The target is a formation energy of −0.48 eV/atom, within 0.06 eV/atom, among 14 crystals that contain aluminium. Each candidate's formation energy is calculated in turn with PET-MAD-S 1.6+D3(BJ) in UPET. For each candidate, the mean nearest-neighbour distance is known from previous calculations:

| candidate | mean nearest-neighbour distance (Å) |
|---|---|
| Al4BSb5 (Imm2) | 2.513 |
| ScAl2Ga3N6 (P3m1) | 1.927 |
| Al2InBi3 (I-4m2) | 2.774 |
| AlCuSe2 (I-42d) | 2.395 |
| Sc2Al2GaN5 (C2/m) | 2.050 |
| Al2AsPSe4S4 (P-4) | 2.202 |
| Al4SbAs3 (Amm2) | 2.478 |
| AlIn4Sb5 (Imm2) | 2.750 |
| Al2Cu2SeS3 (C2) | 2.278 |
| Al6Sb3AsP2 (Cm) | 2.460 |
| YSc2Al2N5 (Imm2) | 2.124 |
| AlGa2Sb3 (Cc) | 2.648 |
| Al5GaAs6 (P3m1) | 2.446 |
| Al3As2P (P3m1) | 2.403 |

The choice of candidates rests on earlier results for crystals that contain aluminium: those with a larger mean nearest-neighbour distance mostly have a higher formation energy.

The first candidate is Al4BSb5, with a formation energy of −0.04 eV/atom.

The result is above the target, so I took AlCuSe2, with a smaller mean nearest-neighbour distance of 2.395 Å. It gives −0.73 eV/atom.

The linear estimate from the last two results is a mean nearest-neighbour distance of about 2.438 Å. The closest remaining candidate is Al5GaAs6, at 2.446 Å, giving −0.56 eV/atom.

A straight line through the last two results puts the target at a mean nearest-neighbour distance of about 2.470 Å. Of those left, Al4SbAs3 comes nearest (2.478 Å), and it gives −0.47 eV/atom.

That meets the target of −0.48 eV/atom, and the search stops after four runs.